### Finding the pressure that gives Sc2InN3 (Immm) the required volume per atom

To find the pressure that gives Sc2InN3 (Immm) a volume per atom of 11.75 Å³ (within 0.02 Å³), we ran a series of PBE calculations in SIESTA 5.4.2. Only the settings 0, 2, 4 and 6 GPa can be used here, so any value in between has to be judged from these runs.

We start at 0 GPa. This gives 12.13 Å³. The current value is too high, and pressure lowers the volume per atom. This points to 4 GPa as the next setting. The run gives 11.87 Å³. A straight line through the last two runs reaches the target at about 5.8 GPa. The nearest available setting is 6 GPa, which gives 11.76 Å³. That meets the target within the tolerance, which ends the search after three runs.